At which share of Ge replaced by C does SiGeO4 (C222_1) attain a lattice parameter c of 6.53 Å, within a tolerance of 0.04 Å? Calculations with PBE in the unnamed plane-wave code are used to answer this. The set of admissible settings is restricted to 0, 25, 50, 75 and 100 %.

Starting at 50 %, the value obtained is 6.74 Å. The value exceeds the target, but one run alone does not indicate the direction of change. A second calculation at 100 % gives 6.31 Å.

Fitting a straight line to the two most recent runs gives an estimate of about 74 %. The nearest setting that can be used is 75 %, where the result is 6.53 Å. The result matches the target within the tolerance, and the workflow stops after three runs.